We want to find the thickness of a film with (10-10) faces at which CdTe (wurtzite) has a minimum direct gap of 0.99 eV, give or take 0.03 eV. The runs use PBEsol+D3(BJ) in VASP. The structures used here were relaxed beforehand with PBE. Only the following settings are available for runs: 4, 8.1, 12.1 and 16.2 Å.

To begin, we calculate at 8.1 Å. The result is 1.32 eV.

That is too high, and one run does not tell us which way to go, so we try 4 Å next. It gives 1.67 eV.

That moved away from the target. We go the other way, to 12.1 Å, and get 1.13 eV.

That moved in the right direction, though not far enough. The next run is at 16.2 Å, further on, and gives 1.00 eV.

This is within the tolerance of the target, so the search stops here.

The table below lists every run described above, in the order they were carried out.

```
thickness (Å),minimum direct gap (eV)
8.1,1.32
4,1.67
12.1,1.13
16.2,1.00
```